Strain along [001] under uniaxial stress as a route to a target volume per atom in ScAlGa4N6 (Cm)

For ScAlGa4N6 (Cm), the aim is a volume per atom of 11.56 Å³, within 0.01 Å³, and the strain along [001] under uniaxial stress needed for it is sought through calculations with r2SCAN+D3(BJ)-ATM in the unnamed code. Runs could be performed at -3.6, -2.4, -1.2 and 0 % and at no other settings.

Starting at -2.4 %, the value obtained is 11.50 Å³.

Here the value was too low, and stretching a crystal usually gives it more volume. The next setting chosen on that basis was 0 %, giving 11.61 Å³.

The last two runs, joined by a straight line, point to about -1.1 %. The closest available setting, -1.2 %, gives 11.55 Å³.

Since this is within the tolerance of the target value, the search was complete after three runs.